The target is a shear modulus of 45.1 GPa within 1.0 GPa. Candidates are 12 crystals of space group Cm, calculated successively with SevenNet-l3i5+D3(BJ) in SevenNet 0.13.0.

Earlier calculations give the formation energy of each candidate:

| candidate | formation energy (eV/atom) |
|---|---|
| HfTi2Pb3O9 | −2.4515 |
| Cd7HgSe2S6 | −0.5872 |
| HfZn2SnO6 | −2.1335 |
| KPTeH2O3 | −1.3886 |
| Ga3In5Te3Se5 | −0.4039 |
| Mg3Cd3Se2S4 | −1.0105 |
| MgCd2HgSe4 | −0.6095 |
| Sc2AlGaSe6 | −1.1235 |
| HfSn2Se5S | −0.7318 |
| Al2GaIn3Se4S2 | −0.5837 |
| Mg7ZnTeSeS6 | −1.2754 |
| AlGa2InSb4 | −0.0703 |

Guided by earlier results, in which crystals of space group Cm with a higher formation energy mostly show a lower shear modulus, the search proceeds accordingly.

1. For Ga3In5Te3Se5, the first candidate, the shear modulus is 10.3 GPa.
2. The result falls short of the target. Next is HfZn2SnO6, with a lower formation energy of −2.1335 eV/atom, which yields 44.9 GPa.

This crystal is the one sought, and the search ends.